Here there are 9 crystals that contain sodium, and the goal is the one whose band gap comes to 2.60 eV, within 0.10 eV. Each candidate is calculated separately with PBE+D3, using VASP 6.6.1. Before any of this, the structures had been relaxed with a different method, PBE. Each candidate's mean atomic mass is already available, as listed here:

| candidate | structure | mean atomic mass (u) |
|---|---|---|
| NaTl | Cmmm | 113.69 |
| NaS2 | I-42d | 29.04 |
| NaTl | I4_1/amd | 113.69 |
| Na2Se | antifluorite | 41.65 |
| Na5AgF6 | P2/m | 28.07 |
| Na7LiSe4 | P-43m | 40.31 |
| Na3Ag2Cl5 | C2/m | 46.20 |
| KNa2AuO2 | Pnnm | 52.34 |
| Na4SiO4 | P-1 | 20.45 |

What guides the choice is a trend in earlier results for crystals that contain sodium: where the mean atomic mass is higher, the band gap is mostly smaller.

1. We start with NaTl (Cmmm), and its band gap comes out as 0.00 eV.
2. The value is too low. The next choice is therefore NaS2, which has a lower mean atomic mass of 29.04 u, and its result is 1.98 eV.
3. Since that is too low, Na4SiO4, with a lower mean atomic mass of 20.45 u, is next. Result: 3.19 eV.
4. Drawing a straight line through the last two points, the target should sit near a mean atomic mass of 24.64 u. The closest remaining candidate is Na5AgF6, at 28.07 u, which gives 2.45 eV.

If you put the results up on the board next to the rule that guided the search, they say the mean atomic mass of the crystal we are looking for ought to lie between 20.45 u and 28.07 u. When we check the candidates we have not tried yet, though, none of them lands in that range. The nearest result was 2.45 eV, which came from Na5AgF6.